To find a band gap of 1.70 eV within 0.04 eV among 8 crystals of space group Ibam, candidates are calculated one at a time with LDA in GPAW. Structural relaxation was carried out beforehand with PBEsol.

The known mean atomic mass of the candidates is as follows:

<table>
<tr><th>candidate</th><th>mean atomic mass (u)</th></tr>
<tr><td>CuAg3S2</td><td>75</td></tr>
<tr><td>LiAg3S2</td><td>66</td></tr>
<tr><td>Na2ZnS2</td><td>35</td></tr>
<tr><td>InAg3S2</td><td>84</td></tr>
<tr><td>NaAg3S2</td><td>68</td></tr>
<tr><td>Na2CdS2</td><td>45</td></tr>
<tr><td>Na2ZnSe2</td><td>54</td></tr>
<tr><td>Na2CdSe2</td><td>63</td></tr>
</table>

Previous results for crystals of space group Ibam link a higher mean atomic mass mostly to a smaller band gap, and the choice is based on this. The search begins with LiAg3S2, with a band gap of 1.39 eV. Too low. The next candidate has a lower mean atomic mass: Na2ZnSe2, at 54 u, gives 1.70 eV. This is the crystal sought, and the search ends.